### Matching a target minimum direct gap within a set of crystals of three elements

Which of 12 crystals of three elements has a minimum direct gap of 2.37 eV, within 0.20 eV? To answer this, we run PBE0-1/3 calculations in VASP, one candidate at a time. The crystal structures come from an earlier relaxation with r2SCAN.

The table below lists the known mean atomic mass of each candidate.

```
candidate  structure  mean atomic mass (u)
Sr3ZnO4         Cmmm                  49.0
InAlSb2          R3m                  96.3
In7As3P4         R3m                  82.3
Ca2MgTe3       P-3m1                  81.2
Ca3ZnO4         Cmmm                  31.2
Mg3ZnO4         Cmmm                  25.3
Ga7As3P4         R3m                  59.8
Ca2MgSe3       P-3m1                  56.9
Al7As3P4         R3m                  38.4
AlInAs2          R3m                  72.9
ZnCd3O4         Cmmm                  58.3
PbTiO3          P4mm                  60.6
```

Earlier results show a trend for crystals of three elements. When their mean atomic mass is higher, their minimum direct gap is mostly smaller, so I let this guide the choice.

1. We start with Sr3ZnO4, whose minimum direct gap comes out at 4.94 eV.
2. Because the result is too high, we move to a higher mean atomic mass and choose In7As3P4 (82.3 u). Its result is 1.88 eV.
3. The last two results suggest, by a straight line, a mean atomic mass of about 77.0 u for the target. Among the candidates left, AlInAs2 (72.9 u) is nearest, and its result is 2.46 eV.

The result falls within the tolerance, so this is the crystal the search is after.